The target was a lattice parameter c of 7.251 Å for CaIn2Si2 (P4mm), with a tolerance of 0.010 Å, and the setting to find was the share of In replaced by Mg. All runs used PBEsol in GPAW. Only the settings 0, 8.33, 12.5 and 25 % were available for runs, so I could not check anything in between.

My first run was at 12.5 %. It gave 7.229 Å.

The result fell short of the target, and I did not yet know which way to go, so I ran 25 % next to find out. It gave 7.280 Å. No setting hit the target. The results for 12.5 % and 25 %, which are neighbours among the available settings, bracketed 7.251 Å, but neither was within the tolerance. The closest was 12.5 % at 7.229 Å, and a straight line between the two results reaches the target at about 17.9 %.